## Screening crystals of space group P-4m2 for a chosen bulk modulus

Task: find which of 9 crystals of space group P-4m2 had a bulk modulus of 75.5 GPa, within 5.0 GPa. The bulk modulus was calculated with PET-MAD-S 1.6 in UPET, one candidate at a time.

Earlier calculations had given the volume per atom for every candidate. These values are listed below.

<table>
<tr><th>candidate</th><th>volume per atom (Å³)</th></tr>
<tr><td>BeHgS2</td><td>19.506</td></tr>
<tr><td>Cu2NF</td><td>11.473</td></tr>
<tr><td>Y3Ge2F</td><td>23.840</td></tr>
<tr><td>PtIrMo6</td><td>15.403</td></tr>
<tr><td>ScAlP2</td><td>23.338</td></tr>
<tr><td>ScAlN2</td><td>12.366</td></tr>
<tr><td>Cd2SeS</td><td>27.039</td></tr>
<tr><td>ScAlAs2</td><td>25.648</td></tr>
<tr><td>In4Sb3P</td><td>32.433</td></tr>
</table>

Among crystals of space group P-4m2, a larger volume per atom had mostly gone with a lower bulk modulus in earlier results. The search was steered by this.

Started with In4Sb3P, which gave 47.5 GPa. Since the value was too low, the next candidate needed a smaller volume per atom. Cd2SeS, at 27.039 Å³, was run and gave 54.3 GPa. Below target, so the search went to Y3Ge2F, whose volume per atom of 23.840 Å³ is smaller. Result: 68.3 GPa. Fitting a straight line to the last two results pointed to a volume per atom of about 22.195 Å³. Next was ScAlP2, with 23.338 Å³, the nearest available. Result: 75.5 GPa. The search ended with ScAlP2, whose result of 75.5 GPa met the target. Total: four runs.